Calculations with RPBE in SIESTA were used to determine the biaxial strain in the (10-10) plane at which Li2Mg3Au (P-3m1) attains a volume per atom of 19.006 Å³, within 0.040 Å³. Within this study, runs can be made at -1.5, -0.75, 0, +0.75 and +1.5 % and at no other setting.

Our initial setting of −0.75 % gives 18.773 Å³. At this stage the result was too low. It is known that stretching a crystal usually gives it more volume, so +0.75 % was chosen next, giving 19.199 Å³. At 0 %, the setting closest to the linear estimate of +0.07 %, the result is 18.992 Å³. The result agrees with the target of 19.006 Å³ within the tolerance, so the search stopped here.

All calculations from this search appear in the following table, in the order in which they were run.

| strain (%) | volume per atom (Å³) |
|---|---|
| −0.75 | 18.773 |
| 0.75 | 19.199 |
| 0 | 18.992 |